For Hg4Te2SeS (Aem2), the aim is to find the biaxial strain in the (001) plane at which the mean nearest-neighbour distance comes to 2.637 Å within 0.001 Å. Calculations with PBEsol, carried out in Quantum ESPRESSO, settle the matter. It should be kept in mind that the available settings are restricted to -2.25, -1.5, -0.75 and 0 %, and no calculation can be performed between or beyond them.

Starting at 0 %, one obtains 2.648 Å. It is known that stretching a crystal usually moves its atoms apart. With the current value too high, this fixes the side on which the search must continue, and the run with −1.5 % returned 2.641 Å. A straight line through the last two runs reaches the target at about −2.36 %. The nearest available setting is −2.25 %, which gives 2.637 Å. This meets the target 2.637 Å within the tolerance, which concludes the search after three runs.

All of these calculations are gathered in the table that follows, in the order in which they were performed.

```
strain (%),mean nearest-neighbour distance (Å)
0,2.648
-1.5,2.641
-2.25,2.637
```